The minimum direct gap of crystals of four elements: selecting a candidate with a desired value

To find a crystal with a minimum direct gap of 2.47 eV, within 0.10 eV, among 14 crystals of four elements, the candidates are calculated successively with PBE in the unnamed code.

Known values of the mean atomic mass for all candidates are collected in the table below.

```
candidate            mean atomic mass (u)
Ba2SrHf3O9 (P4/mmm)                  69.4
GaPb2SbO6 (P4/mmm)                   70.2
SrCaNCl (R3m)                        44.3
LiV2HO6 (R3)                         20.6
La2AsClF2 (P4mm)                     71.0
In2SiGeO7 (Cm)                       40.2
Ca2ZrTiO6 (P4/mmm)                   31.5
Sc3AlGaN5 (R3m)                      30.2
Al3GaIn2N6 (P3m1)                    38.7
ZnCdSnO4 (Pmma)                      51.5
VSn2SbO6 (Amm2)                      50.6
ScAlGa2O6 (R3)                       30.7
MgZn2Sn3O6 (P3m1)                    50.6
Al2Ga3InN6 (P3m1)                    38.5
```

Among crystals of four elements, a higher mean atomic mass has in earlier results mostly gone together with a smaller minimum direct gap. The search draws on this tendency. For SrCaNCl, the first candidate, the calculation yields 2.15 eV. This result is too low, so a crystal with a lower mean atomic mass is taken next: In2SiGeO7, with a mean atomic mass of 40.2 u. It gives 2.26 eV. The last two results, joined by a straight line, point to a mean atomic mass of about 32.4 u. This is best matched among the remaining candidates by Ca2ZrTiO6 (31.5 u), for which the value is 2.50 eV. The search thus concludes with Ca2ZrTiO6, whose value of 2.50 eV meets the target.